Targeting a given transverse speed of sound within crystals of space group Cm that contain arsenic

The candidates are 9 crystals of space group Cm that contain arsenic, and the target is a transverse speed of sound of 1.716 km/s, within 0.040 km/s. Calculations with SevenNet-0 in SevenNet treat them one at a time. The search can draw on the mean atomic mass, which is known for every candidate:

```
candidate	mean atomic mass (u)
Al3SbAsP	51.43
In3SbAs2	102.68
Al2In3As2P3	64.12
In3SbAsP	95.35
Al2Ga2Sb3As	79.20
Al4As3P	45.46
Ga5Sb2AsP2	72.90
Al2In3BAs6	71.56
GaIn4Sb2As3	99.73
```

Earlier results for crystals of space group Cm that contain arsenic show that those with a higher mean atomic mass mostly have a lower transverse speed of sound, and this guides the choice of candidates.

Calculation starts with Al2Ga2Sb3As, whose transverse speed of sound comes out at 2.004 km/s. This is too high, so a crystal with a higher mean atomic mass is next: In3SbAsP, with 95.35 u. It gives 1.697 km/s. This crystal meets the target of 1.716 km/s, so the search ends after two runs.